At which biaxial strain in the (001) plane does the density of In8As5P3 (Pm) come to 5.40 g/cm³, within a tolerance of 0.02 g/cm³? This is established through calculations with r2SCAN using VASP. Only the settings -2, -1, 0, +1 and +2 % are accessible to calculation.

At 0 %, the first run produces a value of 5.25 g/cm³. The result so far is too low. The relation that stretching a crystal usually lowers its density determines the side on which the search continues, and the calculation at -1 % yields 5.32 g/cm³. Drawing a straight line through the two most recent runs gives an estimate of about -2.1 %. Of the available settings, -2 % lies nearest, and the run there gives 5.40 g/cm³. The target is thereby reached within the tolerance, and the search closes after three runs.